### Finding the biaxial strain in the (001) plane that gives ScTaMo2 (P2/m) a target Fermi velocity

This page tracks a search for the biaxial strain in the (001) plane that brings the Fermi velocity of ScTaMo2 (P2/m) to 4.32 ×10⁵ m/s within 0.02 ×10⁵ m/s, with each run done in VASP at the PBE level. The settings open to us are -2, -1, 0, +1 and +2 %, and no runs are possible in between.

At +1 %, the first calculation yields 4.04 ×10⁵ m/s. Because the result is too low and the trend is not yet known, a second calculation follows at 0 %, with 4.14 ×10⁵ m/s. Fitting a straight line through the two most recent results gives about −1.8 %, and the nearest setting, −2 %, yields 4.32 ×10⁵ m/s. With that, the result sits within the tolerance of the target, and the search closes after three runs.

For reference, all of these runs are collected here in the order in which they were made.

\begin{tabular}{lr}
\hline
strain (\%) & mean Fermi velocity (×10⁵ m/s) \\
\hline
1 & 4.04 \\
0 & 4.14 \\
-2 & 4.32 \\
\hline
\end{tabular}